We have 10 crystals of four elements and want one with an elastic constant C44 of 67.7 GPa, allowing 1.0 GPa. Calculations with PET-MAD-S 1.6 in UPET are made for one candidate at a time. We start from values of volume per atom that were already calculated for every candidate:

```
candidate   structure  volume per atom (Å³)
MgZnCd2Te4      P-4m2                  33.0
Na2InBr2Cl       P3m1                  28.0
MgCd3Se2S2       P3m1                  26.4
CsGeI2Br       P4/mmm                  39.2
Li2TiWO6         P4/m                  10.6
K2ZrWS6        P4/mmm                  23.3
BaSrMg4As4      P-3m1                  26.1
Zr2TaSi3C6       P3m1                  12.9
CsNaGeBr6       F-43m                  35.7
Na2TlBC2        P-6m2                  15.1
```

Among crystals of four elements, a larger volume per atom has mostly gone together with a lower elastic constant C44 in earlier results, and this guides our choice. Our first candidate, Na2InBr2Cl, has an elastic constant C44 of 14.9 GPa. Too low, then, and so the next candidate should have a smaller volume per atom. We take Li2TiWO6 (10.6 Å³) and find 67.8 GPa. This crystal meets the requirement, which completes the search.